The question here is which biaxial strain in the (100) plane brings the volume per atom of InCuSe2 (I-42d) to 24.452 Å³, within 0.020 Å³. We answer it with PBEsol calculations in GPAW. Runs are possible at 0, +0.8, +1.6 and +2.4 %, and at no other settings.

To begin with, a run at 0 % gives 24.111 Å³.

With the current value too low, we can use a simple physical fact. Stretching a crystal usually gives it more volume. Following this, the search moves to +1.6 % and obtains 24.346 Å³.

A linear estimate from the last two runs points to about +2.32 %. The nearest setting we can use is +2.4 %, and it gives 24.454 Å³.

That is close enough, and the search ends.

All of the runs mentioned so far are collected below, in the order they were done.

```
strain (%)  volume per atom (Å³)
0                         24.111
1.6                       24.346
2.4                       24.454
```